# Finding the strain along [111] under uniaxial stress at which InP (zinc blende) reaches a target transverse strain

Which strain along [111] under uniaxial stress gives InP (zinc blende) a transverse strain of -0.627 %, within 0.060 %? Runs with SevenNet-l3i5+D3(BJ) in SevenNet are carried out until this is settled. Each run must use one of the following settings: -2.4, -1.2, +1.2 and +2.4 %.

Starting at -1.2 %, the value comes out as 0.291 %. Because the current value is too high and a crystal that is stretched in one direction usually shrinks across it, the setting is moved accordingly. The run at +1.2 % gives -0.296 %. A linear estimate from the last two runs places the target near +2.6 %. We therefore run at +2.4 %, the closest setting available, and obtain -0.587 %. This result lies within the tolerance of the target, and the search ends here.